### Screening crystals that contain boron by formation energy

I look for a formation energy of -1.09 eV/atom, within 0.05 eV/atom, among 14 crystals that contain boron. The calculations are done with LDA in CP2K, one crystal at a time.

From earlier calculations I already know the mean nearest-neighbour distance of each candidate:

```
candidate  structure  mean nearest-neighbour distance (Å)
BSbO4            I-4                               1.5374
B5SbAs2P2       Imm2                               2.0257
CaB6           Pm-3m                               1.8466
BNO4             I-4                               1.3849
AlGaB2N4        P3m1                               1.6367
Al2InB3N6       P31m                               1.6528
Al2InBP4        P3m1                               2.2338
GaB3P2N2        P3m1                               1.7873
B3SbAs2        I-4m2                               2.0965
B4SbAsP2        Pmm2                               2.0099
InBAsP          Pmm2                               2.1820
AlB5P2N4        P3m1                               1.6431
AlB2PN2        P-6m2                               1.7090
TiAl2B6         R-3m                               1.9199
```

I rely on a pattern seen earlier for crystals that contain boron: those with a larger mean nearest-neighbour distance mostly show a higher formation energy.

My first choice is InBAsP, with a result of 0.12 eV/atom. The result is too high. The next candidate should have a smaller mean nearest-neighbour distance, so I take AlGaB2N4, with 1.6367 Å, and obtain -1.07 eV/atom. That meets the target -1.09 eV/atom within the tolerance, so the search ends with this crystal.